# Tuning the strain normal to the plane of Hf2Ge (I4/mcm) by biaxial strain in the (001) plane

The task is to find the biaxial strain in the (001) plane for which the strain normal to the plane of Hf2Ge (I4/mcm) equals -1.502 %, allowing 0.200 %. Runs are done with PET-OMAD-S in UPET 0.3.1. We are restricted to -2.4, -1.2, +1.2 and +2.4 %. Any other setting cannot be run.

At -1.2 % the result is 1.014 %. The result is too high, and a crystal that is stretched in a plane usually gets thinner across it. Moved to +2.4 % accordingly, which gives -1.549 %.

That meets the target of -1.502 % within tolerance. No further runs needed. The runs, interpolated, would give exactly -1.502 % at about +2.33 %.